Target: an electron affinity of 4.717 eV ± 0.005 eV for HfTeS (single layer), by adjusting the share of Te replaced by Se. Calculations: HSE06, VASP. The geometries used here were relaxed with r2SCAN in a separate step. Runs are restricted to 0, 25, 50, 75 and 100 %, and no other settings can be requested.

A first run at 0 % yields 4.681 eV. Since the first run already sat at the end of the range and fell short of the target, only settings on one side are left. Next is 50 %: 4.720 eV. This meets the target of 4.717 eV within tolerance, and the search ends after two runs in total.